# Finding the strain along [11-20] under uniaxial stress that gives LaH2F (P6/mmm) a chosen volume per atom

At what strain along [11-20] under uniaxial stress does the volume per atom of LaH2F (P6/mmm) reach 16.826 Å³, to within 0.020 Å³? We answer this with PBEsol calculations in Quantum ESPRESSO 7.5. Since calculations could be done at -3, -2, -1 and 0 % only, the question must be answered among these values.

The first run, at -1 %, gives 17.049 Å³. With the value too high, the relevant fact is that stretching a crystal usually gives it more volume. Accordingly the next run uses -2 %, giving 16.930 Å³. A linear estimate based on the last two results gives about -2.9 %. The closest setting available is -3 %, and there the result is 16.822 Å³. The result is therefore acceptable and no further runs are needed.